Ta (bcc): finding the share of Ta replaced by W that gives the wanted mean nearest-neighbour distance

This entry records a search over share of Ta replaced by W for Ta (bcc). The target is a mean nearest-neighbour distance of 2.8701 Å, within 0.0060 Å, and each run is a PBE calculation in VASP 6.6.1. The available runs cover 0, 25, 50, 75 and 100 % and nothing in between.

Starting at 100 %, I obtain 2.7591 Å. My first run used a setting at one end of the available range, and the value came out too low. That left only the settings on one side. I ran 50 % next, and it gave 2.8089 Å. That moved toward the target without reaching it. Next is 0 %, further on, which gives 2.8735 Å. That is within the tolerance, so I ended the search here after three runs. By interpolation between runs, the value would be exactly 2.8701 Å at about 2.6 %.